## A minimum direct gap to order: picking from crystals with the zinc-blende structure

Among 9 crystals with the zinc-blende structure, we look for one whose minimum direct gap is 2.7 eV, give or take 0.1 eV, using G0W0@PBEsol in VASP to calculate one candidate after another. The structures themselves come from an earlier relaxation with PBE. The following table lists the known mean atomic mass of each candidate.

```json
[
  {"candidate": "AlN", "mean atomic mass (u)": 20},
  {"candidate": "ZnS", "mean atomic mass (u)": 49},
  {"candidate": "BP", "mean atomic mass (u)": 21},
  {"candidate": "AlAs", "mean atomic mass (u)": 51},
  {"candidate": "CuBr", "mean atomic mass (u)": 72},
  {"candidate": "AlP", "mean atomic mass (u)": 29},
  {"candidate": "BAs", "mean atomic mass (u)": 43},
  {"candidate": "ZnTe", "mean atomic mass (u)": 96},
  {"candidate": "GaN", "mean atomic mass (u)": 42}
]
```

A pattern from earlier results for crystals with the zinc-blende structure helps here: those whose mean atomic mass is higher mostly have a minimum direct gap that is smaller.

We begin with AlP. Its minimum direct gap comes out as 4.0 eV. That is too high, so the next candidate should have a higher mean atomic mass: AlAs, at 51 u. It gives 2.7 eV. This crystal meets the target, and the search stops here.